At which biaxial strain in the (0001) plane does the volume per atom of MoP (WC type) reach 15.038 Å³, within 0.040 Å³? I answer this question with PBE calculations in VASP 6.6.1. For this question, I am limited to 0, +1.2, +2.4 and +3.6 %.

I begin at +3.6 %, which gives 15.271 Å³. My result is too high at this point. Since stretching a crystal usually gives it more volume, the next setting should be +1.2 %. It gives 14.779 Å³. If I draw a straight line through the last two results, it meets the target near +2.5 %. I run the closest available setting, +2.4 %, and obtain 15.025 Å³. With this I have reached 15.038 Å³ within the tolerance, after three runs in all.

For reference, here are all the runs from this section, in the order I carried them out.

| strain (%) | volume per atom (Å³) |
|---|---|
| 3.6 | 15.271 |
| 1.2 | 14.779 |
| 2.4 | 15.025 |